**Selection of a crystal with a specified formation energy from crystals that contain niobium**

The question addressed was which of 16 crystals that contain niobium attains a formation energy of -2.670 eV/atom, within 0.100 eV/atom. The formation energy was calculated successively for single candidates, using PBEsol with Quantum ESPRESSO.

Values of mean nearest-neighbour distance from earlier calculations are collected below for all candidates.

```
candidate              mean nearest-neighbour distance (Å)
NbAlO4 (I-4m2)                                       1.930
NbVO4 (P-42_1m)                                      1.964
Hf3Nb2Mo3N8 (Pm)                                     2.199
NbCrN2 (P-6m2)                                       2.091
Ba2ScNbO6 (Fm-3m)                                    2.187
Ba2SrZr2Nb2O12 (R-3m)                                2.145
Nb2SiAs (P6_3/mmc)                                   2.534
NbCu (NiAs type)                                     2.453
Ti2TaNbSi8 (Amm2)                                    2.501
NbCu (R-3m)                                          2.720
NbO2 (Pbca)                                          2.047
Hf4Nb2C3N3 (Pm)                                      2.225
NbV3W2C3 (R3)                                        2.045
TaNbO5 (Pmm2)                                        1.887
Ba2TiNbO6 (Fm-3m)                                    2.177
TaNb2CN2 (P-3m1)                                     2.179
```

The selection is guided by earlier results for crystals that contain niobium, in which a larger mean nearest-neighbour distance mostly went with a higher formation energy.

1. NbV3W2C3 was calculated first, yielding a formation energy of -0.424 eV/atom.
2. A result above the target was obtained, so TaNbO5 was selected, having a smaller mean nearest-neighbour distance of 1.887 Å. The calculation gave -2.805 eV/atom.
3. Drawing a straight line through the previous two results pointed to a mean nearest-neighbour distance of about 1.896 Å. Among those left, NbAlO4 (1.930 Å) was closest. Its result was -2.832 eV/atom.
4. The result for NbAlO4 moved away from the target, contrary to the rule of thumb. The mean nearest-neighbour distance is therefore not the only factor, and the search was continued. A result below the target was obtained, so NbVO4 was selected, having a larger mean nearest-neighbour distance of 1.964 Å. The calculation gave -2.598 eV/atom.

This crystal is therefore the one that was sought, and the search is ended.